I looked for the biaxial strain in the (001) plane at which PbTiO3 (P4mm) has a maximum zone-centre phonon frequency without LO shift of 592.09 cm⁻¹, allowing 2.00 cm⁻¹ either way, and used LDA in Quantum ESPRESSO 7.5 for every run. Runs can be done at 0, +1.2, +2.4 and +3.6 % and at no other setting.

At 0 %, the first run gave 608.89 cm⁻¹.

Starting from the extreme setting gave a result above the target, so there was only one direction left to go. I moved to +1.2 %, and the result was 591.11 cm⁻¹.

Since this lies within the tolerance, no further runs were needed. The search took two runs in total.